## Search over share of Sc replaced by Al for a given Debye temperature of ScN (rock salt)

For ScN (rock salt), the share of Sc replaced by Al is varied until the Debye temperature is within 10.00 K of 901.05 K. The runs use PET-OMAD-S in UPET. No runs can be made at settings other than 0, 25, 50, 75 and 100 %.

The search begins at 100 %, which gives 1189.59 K. The first run used the setting at one end of the range. Its value was too high. Only settings on one side are left, so 50 % is next. It gives 982.43 K. From a straight line through the two latest points, the target lies at about 30 %. At 25 %, the nearest setting, the result is 935.15 K. A linear estimate based on the last two runs gives roughly 7 %. The next run uses 0 %, nearest to that, and yields 896.12 K. The result lies close enough to the target of 901.05 K, so no further run is needed.